This search concerns NiPdO2 (R-3m): which biaxial strain in the (0001) plane gives a density of 7.66 g/cm³, within 0.01 g/cm³? Each run is an r2SCAN-L calculation in VASP. The settings available for the runs are -1, -0.5, 0, +0.5 and +1 %, and no others.

The search opens with a run at 0 %, which gives 7.60 g/cm³. The current value is too low. From physics, stretching a crystal usually lowers its density. That points us to −1 %, and the run gives 7.72 g/cm³.

The linear estimate from the last two runs puts the target near −0.50 %. We run at −0.5 %, the closest setting available, and get 7.66 g/cm³. That is within the tolerance, and the search ends after three runs.